Screening crystals of space group I-42m that contain selenium by shear modulus

We have been working through 8 crystals of space group I-42m that contain selenium to find one with a shear modulus of 21.9 GPa, within 0.7 GPa, by calculating the shear modulus of each candidate in turn with r2SCAN in the unnamed plane-wave code. The table below lists the formation energy of the candidates, taken from calculations carried out earlier.

| candidate | formation energy (eV/atom) |
|---|---|
| Cu2HgSiSe4 | −0.3545 |
| ZnCu2GeSe4 | −0.4329 |
| Li2HgSiSe4 | −0.8415 |
| Ga4GeSb2Se | −0.2666 |
| Mg2GaAgSe4 | −1.0010 |
| Ca2GaAgSe4 | −1.2428 |
| Al4GeSb2Se | −0.3262 |
| Zn4TeSe2S | −0.7929 |

Earlier results for crystals of space group I-42m that contain selenium show that those with a higher formation energy mostly also have a higher shear modulus, and this was used to guide the choice of candidates.

We began with Al4GeSb2Se and obtained a shear modulus of 33.5 GPa. This is too high, so we turned next to a crystal with a lower formation energy, namely Li2HgSiSe4, whose formation energy is −0.8415 eV/atom. It gave 16.4 GPa. A linear estimate from the latest two points places the target at a formation energy of about −0.6758 eV/atom, and Zn4TeSe2S, whose formation energy of −0.7929 eV/atom is closest among those left, gave 30.0 GPa. After three runs, the search closes without finding the crystal it was looking for. The rule behind the search, applied to the results so far, calls for a formation energy between −0.8415 eV/atom and −0.7929 eV/atom, but no candidate that remains untried lies within those bounds. Of the crystals computed, Li2HgSiSe4 came closest, with 16.4 GPa.